At which pressure does the lattice parameter c of In2SbP (R3m) reach 21.213 Å, within 0.040 Å? We answer this with PBE calculations in VASP. No setting other than 0, 2, 4, 6 and 8 GPa can be sampled.

We start at 0 GPa and obtain 21.911 Å.

The value obtained so far is too high. It is known that pressure usually shortens the lattice parameters, so the search moves to 2 GPa and obtains 21.638 Å.

A straight line through the last two runs reaches the target at about 5.1 GPa. The nearest available setting, 6 GPa, gives 21.218 Å.

The search is complete after three runs, since this value matches the target within the tolerance.

The table below summarizes every run in chronological order.

\begin{tabular}{lr}
\hline
pressure (GPa) & c (Å) \\
\hline
0 & 21.911 \\
2 & 21.638 \\
6 & 21.218 \\
\hline
\end{tabular}